## On the density of states near the Fermi level of crystals that contain niobium and the search for a target value

To identify which of 12 crystals that contain niobium has a density of states near the Fermi level of 0.45 states/eV per atom within 0.03 states/eV per atom, we compute the density of states near the Fermi level of individual candidates sequentially with r2SCAN+D3(BJ) in VASP 6.6.1. Previously calculated values of the mean nearest-neighbour distance are available for all candidates and are reported in the table that follows.

```
candidate   structure  mean nearest-neighbour distance (Å)
NbInTe2Se2      P-6m2                               2.7771
NbAlAs2Cl2       P2/m                               2.5227
TaNbSeS3         P3m1                               2.4883
NbPtTe2Se2         Pm                               2.6149
TaNbTe2Se2       P3m1                               2.6606
NbWMoS6            Cm                               2.4098
TaNbS4          P-6m2                               2.4685
NbTe2       CdI2 type                               2.7955
TaNbTe2S2        P3m1                               2.5782
Nb2PdS6          C2/m                               2.3971
NbSnS4          P-3m1                               2.5173
NbMoS4             Cm                               2.4180
```

For crystals that contain niobium, prior data suggest that the mean nearest-neighbour distance and the density of states near the Fermi level rise together: a larger mean nearest-neighbour distance mostly coincides with a higher density of states near the Fermi level. This relation is used to guide the search.

For the first candidate, TaNbTe2Se2, the calculation yields 0.89 states/eV per atom.

The result being too high, the search proceeds to TaNbS4, whose mean nearest-neighbour distance of 2.4685 Å is smaller. It returns 0.82 states/eV per atom.

This result is too high, so a crystal with a smaller mean nearest-neighbour distance is chosen next: Nb2PdS6, with a mean nearest-neighbour distance of 2.3971 Å. It gives 0.14 states/eV per atom.

From a straight line through the last two results, a mean nearest-neighbour distance of about 2.4297 Å is expected to meet the target. The remaining candidate nearest to this is NbMoS4, at 2.4180 Å, giving 0.46 states/eV per atom.

Accordingly, this is the crystal in question, and the search ends here.